Share of Si replaced by Ge and the effective hole mass of Si5SnC6 (Cm)

r2SCAN calculations in VASP locate the share of Si replaced by Ge that gives Si5SnC6 (Cm) an effective hole mass of 0.53 mₑ, within 0.01 mₑ. The available runs cover 0, 20, 60, 80 and 100 % and no settings in between.

Starting at 20 %, the result is 0.48 mₑ.

That lies below the target. One run cannot show which way to move, so the next run goes to 0 % and gives 0.53 mₑ.

This lies within the tolerance around the target of 0.53 mₑ, so the search stops after two runs.